Determination of the pressure that yields a prescribed change in volume per atom in VMnAsP (P3m1)

For VMnAsP (P3m1), the pressure giving a change in volume per atom of -2.986 % within 0.100 % is searched for, using PBEsol as implemented in GPAW. The settings considered here are restricted to 1.5, 3, 4.5 and 6 GPa.

At 6 GPa, a value of -3.893 % is obtained.

The first calculation used the setting at one end of the range and gave a value below the target. The search was accordingly restricted to the remaining side, where 4.5 GPa yielded -3.020 %. This lies within the tolerance, and the search was concluded after two runs.